At which thickness of a film with (100) faces does the electron affinity of WO3 (P4/ncc) reach 7.593 eV, give or take 0.080 eV? Calculations with PBEsol in VASP can answer that. The choice is limited to the settings that can actually be calculated, namely 5.3, 7.9, 10.5 and 13.2 Å.

At 5.3 Å, the first calculation comes out at 5.866 eV. The opening run sat at one end of the range of settings, and its value was too low. With only one direction left to explore, we move to 10.5 Å, which produces 7.177 eV. This is closer, but not there yet. The next run goes further, to 13.2 Å, and gives 7.554 eV. This meets the target of 7.593 eV within the tolerance, so no further runs are needed. In all, the search took three runs.